The aim is to find the biaxial strain in the (0001) plane at which AlGaSbAs (P3m1) attains an in-plane stress of 2.239 GPa (tolerance 0.300 GPa). Calculations with PET-OMAD-S in UPET 0.3.1 are used to answer this. Only the settings -2, -1, +1 and +2 % are accessible to the calculations.

The first run, at -1 %, gives -1.308 GPa. At this stage the result is too low. It is known that more stretching needs more tensile stress. The search therefore moves to +1 %, where the value is 1.197 GPa.

A linear estimate from the last two results places the target near +1.8 %. At +2 %, the closest setting available, the value is 2.346 GPa. This meets the target within the tolerance. The search concludes after three runs.

Table of all runs, listed in the order of execution:

| strain (%) | in-plane stress (GPa) |
|---|---|
| -1 | -1.308 |
| 1 | 1.197 |
| 2 | 2.346 |